### Protocol: finding a chosen Debye temperature within a set of crystals that contain mercury

The task is to find, among 14 crystals that contain mercury, one with a Debye temperature of 153.8 K ± 4.0 K. Candidates are calculated one after another with r2SCAN in GPAW. For each candidate, the table lists the mean nearest-neighbour distance obtained in earlier calculations.

| candidate | structure | mean nearest-neighbour distance (Å) |
|---|---|---|
| ZnCdHgTe3 | P3m1 | 2.74 |
| ZnCdHgS3 | P3m1 | 2.44 |
| HgZnTe2 | P-4m2 | 2.70 |
| Cu2HgI4 | I-42m | 2.66 |
| GaAgHg2Se2S2 | Fmm2 | 2.44 |
| Zn3HgSe2S2 | P3m1 | 2.39 |
| ZnHgTeSe | Pmm2 | 2.58 |
| ZnHgS2 | P6_3mc | 2.39 |
| ZnHgSeS | P3m1 | 2.46 |
| HgS | P6_3mc | 2.57 |
| Mg3HgSe2S2 | P3m1 | 2.51 |
| Hg3TeS2 | P3m1 | 2.61 |
| GaCuHg2Te4 | I-4 | 2.65 |
| LiHg | CsCl type | 2.87 |

In earlier results for crystals that contain mercury, those with a larger mean nearest-neighbour distance mostly had a lower Debye temperature. This trend is used to decide which candidate to try next.

The first run is for Hg3TeS2 and gives 139.7 K. The value is too low, so the search turns to a smaller mean nearest-neighbour distance: HgS, at 2.57 Å, gives 156.6 K. With this the search is complete. This crystal meets the target of 153.8 K within the tolerance.